The target here is a minimum optical phonon frequency of 108 cm⁻¹ for SnO2 (rutile), accepted within 1 cm⁻¹. Runs at different values of the strain along [110] under uniaxial stress are calculated with PBEsol in the unnamed plane-wave code until one meets it. No run can be made at settings other than -0.8, 0, +0.8 and +1.6 %.

Starting at 0 %, the calculation returns 104 cm⁻¹. The result lies below the target. With only one run, the direction is not yet known, so the next run is placed at +0.8 %. It gives 108 cm⁻¹. This result is within the tolerance, so the search ends here.